Goal: the biaxial strain in the (001) plane where HfReTe2S2 (Imm2)'s strain normal to the plane comes to −1.08 %, within 0.20 %. Calculations are done with PBE in VASP. The choice of setting is limited to -2, -1, +1 and +2 %.

We begin at +2 % and get −2.31 %. The value so far is too low. We know that a crystal that is stretched in a plane usually gets thinner across it. So the next setting is +1 %. It gives −1.11 %. This is within the tolerance. The search ends.